Calculations with PBEsol in SIESTA 5.4.2 are used to find the biaxial strain in the (110) plane at which Mn2Co2N (P4/mmm) has a volume per atom of 10.03 Å³, to within 0.02 Å³. Calculations are available for -2, -1, 0, +1 and +2 % only.

The first calculation, at 0 %, results in 10.15 Å³. It is known that stretching a crystal usually gives it more volume. As the current value is too high, -2 % is run next and gives 9.92 Å³. Linear estimation from the last two results gives about -1.0 %. At -1 %, the nearest setting available, 10.04 Å³ is obtained. The target of 10.03 Å³ is met at -1 %, with 10.04 Å³, after three runs.

The complete sequence of runs is given in the table below.

| strain (%) | volume per atom (Å³) |
|---|---|
| 0 | 10.15 |
| -2 | 9.92 |
| -1 | 10.04 |